# Tuning the mean nearest-neighbour distance of CoNiB (Ima2) through the biaxial strain in the (001) plane

We look for the biaxial strain in the (001) plane that brings the mean nearest-neighbour distance of CoNiB (Ima2) to 2.0766 Å (tolerance 0.0010 Å), calculating with PBEsol in VASP. The available settings are -1.6, -0.8, 0, +0.8 and +1.6 %, and no others.

The search begins at 0 %, with a result of 2.0920 Å. The value so far is too high. Since stretching a crystal usually moves its atoms apart, the next setting to try is -1.6 %. It gives 2.0761 Å. Close enough to the target of 2.0766 Å. The search ends after two runs.